The question here is at which biaxial strain in the (11-20) plane the mean nearest-neighbour distance of TaW2Mo3N6 (P3m1) reaches 1.9593 Å, within 0.0010 Å. Calculations with PET-OMAD-S in UPET 0.3.1 answer it. Since the calculations can only be done at -0.75, 0, +0.75 and +1.5 %, the question really comes down to which of these settings gets closest.

The first run, at 0 %, gives 1.9673 Å.

The current result is too high, and stretching a crystal usually moves its atoms apart. Putting those two together, the next setting to try was -0.75 %. It gave 1.9591 Å.

That is close enough to 1.9593 Å, so no further runs were needed.

By interpolation between the runs, the setting for exactly 1.9593 Å is about -0.732 %.